**Sb2O5 (P2_1/c): setting volume per atom by biaxial strain in the (100) plane**

Target for Sb2O5 (P2_1/c): volume per atom of 11.445 Å³, tolerance 0.020 Å³. The setting varied is biaxial strain in the (100) plane. Calculations use PBEsol in the unnamed plane-wave code. We can compute at -1.6, -0.8, 0, +0.8 and +1.6 %, and at no setting in between.

At 0 % the result is 11.548 Å³.

Current result: too high. Because stretching a crystal usually gives it more volume, -1.6 % is the setting to try next. The run gives 11.341 Å³.

Straight-line estimate: -0.80 %. Next run at -0.8 %, the nearest available, returns 11.443 Å³.

This result is close enough to 11.445 Å³, and the search ends.